For NiH (rock salt), the share of Ni replaced by Co is sought at which the maximum atomic spin moment equals 1.18 μB to within 0.03 μB. The calculations use PBEsol in GPAW. Only the settings 25, 50, 75 and 100 % are available for runs.

The initial run at 75 % gives a value of 1.05 μB. Since the result lies below the target and the direction is not yet known, a second run is made at 50 %, giving 1.00 μB. Going the other way, to 100 %, gives 1.20 μB. This agrees with the target of 1.18 μB within the tolerance. The search stops.